Among 13 crystals that contain tin, the aim was a volume per atom of 21.28 Å³ to within 0.70 Å³. Each candidate was calculated in turn with PBE in VASP.

Below is the mean atomic mass of each candidate, which was known before the search.

| candidate | mean atomic mass (u) |
|---|---|
| Ga2SnO2 (P3m1) | 58.0 |
| Si3Sn2 (I-43m) | 64.3 |
| SnBi4Te (P4/nmm) | 180.4 |
| MgSn6N (P312) | 93.8 |
| Mg3Ga2GeSn2P8 (P1) | 48.1 |
| Ge2Sn (P6_3mc) | 88.0 |
| Mg3Sn2N2 (C2/m) | 48.3 |
| Sn5As (R-3m) | 111.4 |
| Sn4H (P-43m) | 95.2 |
| Ti2SnTe3 (I4/mmm) | 99.5 |
| TiSn2Te4 (Cmmm) | 113.7 |
| AlSn4 (Im-3m) | 100.4 |
| BeSnC (P4/nmm) | 46.6 |

For crystals that contain tin, a higher mean atomic mass had mostly come with a larger volume per atom in earlier results, so the search followed that trend.

1. For the first candidate, Sn4H, the volume per atom came out as 23.78 Å³.
2. The result was above the target, so Ge2Sn came next, at a lower mean atomic mass of 88.0 u. It gave 23.54 Å³.
3. To bring the value down, we picked Si3Sn2, with a lower mean atomic mass of 64.3 u, and obtained 21.11 Å³.

This was the crystal being looked for, and the search ended there.